At which biaxial strain in the (001) plane does the band gap of WMoO6 (Amm2) come to 1.59 eV, within 0.03 eV? PBE calculations in Quantum ESPRESSO were used to find out. The available runs covered -2, -1, 0, +1 and +2 %, and nothing in between or beyond.

Run one was done at 0 % and gave 1.51 eV. Too low. A further run at −1 % was made to establish the direction and returned 1.65 eV. Between the neighbouring settings −1 % and 0 % the result crossed 1.59 eV, but no available setting came within the tolerance. The best result was 1.65 eV, from −1 %. A linear estimate placed the crossing near −0.6 %.